### Search over biaxial strain in the (11-20) plane for the target band gap of HfZnO3 (R3c)

This search looks for the biaxial strain in the (11-20) plane at which the band gap of HfZnO3 (R3c) comes to 3.47 eV, within 0.01 eV, using PBE in VASP. The search is limited to the settings -2, -1, 0, +1 and +2 %.

A first run at +1 % returns 3.32 eV. This is too low, and one run does not show which way to move, so the second run goes to −1 %. It gives 3.45 eV. Continuing in the same direction, we run at −2 %, which returns 3.47 eV. The result matches the target of 3.47 eV within the tolerance, and the search stops after three runs.